### The strain along [0001] under uniaxial stress at which ZnS (R3m) attains a specified transverse strain

The aim is to find the strain along [0001] under uniaxial stress at which ZnS (R3m) attains a transverse strain of −0.25 % (tolerance 0.03 %). Calculations with Stillinger-Weber in LAMMPS 22 Jul 2025 are used to answer this. Results can be obtained at -1, -0.5, +0.5 and +1 %. Intermediate or additional settings are not available.

The search begins at +1 %, which gives −0.34 %. At this stage the result is too low. It is known that a crystal that is stretched in one direction usually shrinks across it. The search therefore moves to −0.5 %, where the value is 0.19 %.

As −0.5 % and +1 % bracket the target, the search continues at +0.5 %, which lies between them. The value there is −0.17 %. Although the target of −0.25 % lies between the results for the neighbouring settings +0.5 % and +1 %, neither is within the tolerance. The closest result belongs to +0.5 %, namely −0.17 %. By linear interpolation, the target would be reached at approximately +0.74 %.

The complete record of runs, in the order in which they were made, is as follows.

```
strain (%)  transverse strain (%)
1                           −0.34
−0.5                         0.19
0.5                         −0.17
```